This section searches for the share of Cd replaced by Mg at which CdO (zinc blende) has a band gap of 4.83 eV, within 0.20 eV. The runs use HSE03 in VASP 6.6.1. Before these calculations, the crystal structures had been relaxed with PBEsol. Results are available for 0, 25, 50, 75 and 100 %, and nowhere in between.

The first run, at 0 %, gives 0.78 eV. Starting from an end of the range produced a value that was too low, so all remaining candidates lie on one side. Next in line is 50 %, with a result of 2.28 eV. Since the direction was right but the step too small, 75 % comes next, with 3.37 eV. The change went the right way and fell short, so the search continues to 100 %, where the result is 4.94 eV. Since this lies within the tolerance of the target, no further runs are needed.